## CaF2 (fluorite): finding the biaxial strain in the (001) plane that gives a chosen band gap

The task is to find the biaxial strain in the (001) plane that gives CaF2 (fluorite) a band gap of 7.144 eV, to within 0.010 eV. The band gap is calculated with PBE+D3 in VASP. The structures used here come from an earlier relaxation with PBE. Runs are possible at -1, -0.5, 0, +0.5 and +1 % and at no other setting.

The first run, at +0.5 %, gives 7.039 eV. This is too low. One run does not show which way to go, so a second run follows at 0 %. It gives 7.110 eV.

The value moved toward the target without reaching it. We therefore go on to -0.5 %, which yields 7.138 eV. The result falls within the tolerance around the target. The search is complete after three runs.